The aim was to find the biaxial strain in its plane at which the band gap of In2SeS (single layer) reached 1.247 eV, within 0.030 eV. Calculations with PBE in FLEUR were used to answer this. These calculations started from structures that had already been relaxed with r2SCAN. The workflow allowed runs at -1.2, 0, +1.2 and +2.4 % and at no other settings.

At 0 %, the first run gave 1.639 eV.

The result was too high. With only one point, the direction was unknown, so -1.2 % was tried next, and it gave 1.837 eV.

A straight line through the last two runs reached the target at about +2.4 %. The nearest setting available was +2.4 %, which gave 1.243 eV.

The result lay close enough to the target of 1.247 eV, so the search stopped here.